A Young's modulus of 160.7 GPa, within 3.0 GPa, is sought among 13 crystals that contain nickel. Candidates are calculated one after another with EAM in LAMMPS 22 Jul 2025. Earlier calculations give the volume per atom of each candidate. The table below lists them.

```
candidate           volume per atom (Å³)
Ni2AgAu (Pmm2)                     14.40
NiCu8Ag6Pt (Pm)                    14.16
FeNi2Pt (Heusler)                  11.51
Fe5Co4Ni (R-3m)                    11.40
Fe3Ni4Pt (R-3m)                    11.28
Fe2Ni2PdPt3 (Cmmm)                 12.79
CoNi2Pd (Pmm2)                     12.15
NiAu3 (Cu3Au type)                 15.59
CoNiCu3Pt (P3m1)                   11.92
Co2Ni2Pd3Pt (Amm2)                 12.99
Fe2Co3Ni3 (Pmmm)                   11.18
Fe4CoNi5 (P4/mmm)                  11.25
Ni2PdPt (P2/m)                     12.83
```

Among crystals that contain nickel, a larger volume per atom mostly goes with a lower Young's modulus, according to earlier results. The search made use of this.

1. The search starts with Ni2AgAu. The result is 101.1 GPa.
2. The value is too low. The search moves to a smaller volume per atom. Fe2Co3Ni3, with 11.18 Å³, gives 161.0 GPa.

This crystal is the one sought. The search needed two runs in total.